The aim of this series is to determine at which pressure the lattice parameter c of AlB3N4 (Pmm2) reaches 4.6978 Å, within 0.0010 Å. Calculations with PBE+D3(BJ) in Quantum ESPRESSO are used to answer this. It should be noted that results can be obtained only at 0, 2, 4 and 8 GPa.

The initial run was made at 0 GPa and produced 4.7078 Å. The value obtained so far is too high. Since pressure usually shortens the lattice parameters, the next run was made at 4 GPa, which gives 4.6935 Å. On a straight-line estimate through the last two results, the target lies at about 2.8 GPa. The next run was therefore made at 2 GPa, the nearest possible setting, and gave 4.7002 Å. No setting meets the tolerance. The neighbouring settings 2 GPa and 4 GPa give results on either side of the target of 4.6978 Å, but neither lies close enough to it. The closer of the two is 2 GPa, at 4.7002 Å. Linear interpolation between the two results places the target at approximately 2.7 GPa.